# The biaxial strain in the (0001) plane at which HfTaFe4 (P6_3mc) reaches a target in-plane stress

We determine the biaxial strain in the (0001) plane at which HfTaFe4 (P6_3mc) has an in-plane stress of −4.24 GPa. The tolerance is 0.40 GPa. Calculations use PBE as implemented in VASP. Calculations are available only at -1.5, -0.75, +0.75 and +1.5 %.

At +1.5 %, the first calculation yields 4.32 GPa. The current result is too high. It is known that more stretching needs more tensile stress. This points to +0.75 %, which yields 2.11 GPa. A linear estimate places the target near −1.40 %. The closest available setting is −1.5 %. The run gives −4.49 GPa. The target, −4.24 GPa, is thus met within the tolerance. In total the search took three runs.